Goal: a density of 13.512 g/cm³, within 0.200 g/cm³, among 11 crystals that contain tantalum. One candidate per run, calculated with PBEsol in the unnamed plane-wave code. The following table gives the mean atomic mass of every candidate, known in advance.

```
candidate          mean atomic mass (u)
TaAl3Ag2 (P4mm)                      80
TaCo2 (P6_3/mmc)                    100
SrTaNO2 (I4/mcm)                     63
Ta4NiPt (I422)                      163
Hf3TaSiC (Aem2)                     126
TaNbCN (I-4m2)                       75
TaV5CN5 (P3m1)                       43
Ta3PC2 (R32)                        100
ZrTaNbVC4 (R3m)                      58
SrTaNO2 (Ama2)                       63
Zr2TaSbN4 (P-6m2)                    68
```

Earlier results for crystals that contain tantalum indicate that those with a higher mean atomic mass mostly have a higher density, and the search uses this. First, Ta4NiPt is calculated. Its density is 16.615 g/cm³. The result lies above the target, so the search moves to a lower mean atomic mass. Hf3TaSiC, at 126 u, gives 13.373 g/cm³. This crystal is the one sought, and the search ends.